At which pressure does the density of Ge13Pb3 (P3m1) reach 6.09 g/cm³, within 0.02 g/cm³? Calculations with PBE in the unnamed code answer this. Keep in mind that the crystal can be computed at 0, 1, 2 and 4 GPa only.

We start at 0 GPa. The result is 5.96 g/cm³. It is known that pressure raises the density. Since the value so far is too low, this points the search toward 2 GPa, and that setting gives 6.19 g/cm³.

A straight line through the last two runs reaches the target at about 1.1 GPa. The nearest available setting is 1 GPa, which gives 6.08 g/cm³. This is within the tolerance of the target, so the search ends here.